Search among crystals that contain ruthenium for a given density of states near the Fermi level

Target: density of states near the Fermi level of 0.596 states/eV per atom, within 0.030 states/eV per atom, among 11 crystals that contain ruthenium. Method PBEsol, program Quantum ESPRESSO, one candidate per run. For every candidate the mean atomic mass is known beforehand. It is given below.

| candidate | structure | mean atomic mass (u) |
|---|---|---|
| SrHfRu2O6 | Fm-3m | 56 |
| NbRu3 | Cu3Au type | 99 |
| Ca2TiRuO6 | Pmm2 | 33 |
| Al3Ru2 | P6_3/mmc | 57 |
| NiIr2Ru | P3m1 | 136 |
| Fe2RuPb | Heusler | 105 |
| Co3NiRu | R3m | 67 |
| ZrRuSi | P-62m | 73 |
| NbRuSi | half-Heusler | 74 |
| Ru2AsP | Pmn2_1 | 77 |
| Ga2CoRu | P4/mmm | 75 |

Earlier results for crystals that contain ruthenium show that those with a higher mean atomic mass mostly have a higher density of states near the Fermi level. This trend, which holds for crystals that contain ruthenium, was used to guide the choice. The first candidate is Al3Ru2. Its density of states near the Fermi level comes out as 0.499 states/eV per atom. This is too low, so a crystal with a higher mean atomic mass is taken next: ZrRuSi, with 73 u. It gives 0.439 states/eV per atom. Departure from the rule of thumb at ZrRuSi: the result moved away from the target. More than the mean atomic mass is involved. The search is continued. To raise the value, Ru2AsP is calculated (mean atomic mass 77 u, higher): 0.582 states/eV per atom. This matches the target within the tolerance, and the search ends with this crystal.